For Hf2TiNbO8 (P-42m), the density should reach 8.06 g/cm³, within 0.02 g/cm³. The biaxial strain in the (001) plane needed is found with SevenNet-0 in SevenNet 0.13.0. Calculations are available only at -1.5, -0.75, 0, +0.75 and +1.5 %.

Starting at +1.5 %, the value is 7.81 g/cm³. +0.75 % comes next and gives 7.89 g/cm³. It was chosen because the value so far is too low and stretching a crystal usually lowers its density. A linear estimate from the last two runs puts the target near -0.84 %. The closest available setting is -0.75 %, which gives 8.05 g/cm³. The search therefore ends, since the result is within the tolerance.